We wanted to find the biaxial strain in the (001) plane at which CsAgO (I4/mmm) had a band gap of 2.84 eV, give or take 0.01 eV. For that we ran HSE06 in the unnamed plane-wave code. All the crystal structures had been relaxed beforehand with PBE, and those were the structures the calculations used. Only the settings -2, -1, 0, +1 and +2 % are admissible for the calculations.

We opened with a run at -1 %. It returned 2.78 eV.

Since the result was too low and one run said nothing about the direction, the next run went at +1 %. It came out at 2.67 eV.

We drew a straight line through the last two points, which hit the target near -2.1 %. We ran at -2 %, the closest setting we had, and got 2.84 eV.

That fell inside the tolerance, and we were done after three runs.